Calculations with MACE-MPA-0 in MACE are used to determine the biaxial strain in the (111) plane at which HfOs (CsCl type) reaches a density of 17.42 g/cm³, allowing a deviation of 0.04 g/cm³. Calculations are available only at -2, -1, 0, +1 and +2 %, so the answer can be given only in terms of these settings.

At -1 %, the initial run produces 17.98 g/cm³. The present value is too high. Given that stretching a crystal usually lowers its density, the appropriate step is towards +1 %, and the run at that setting returned 17.55 g/cm³. Drawing a straight line through the two most recent runs places the target at roughly +1.6 %, so the next run is made at the nearest available setting, +2 %, and gives 17.34 g/cm³. Since the target of 17.42 g/cm³ falls between the results at +1 % and +2 %, two adjacent settings, and neither is within the tolerance, the search concludes without a match. The nearer of the two is +2 %, which gave 17.34 g/cm³, and a linear interpolation suggests that the target would be reached near +1.6 %.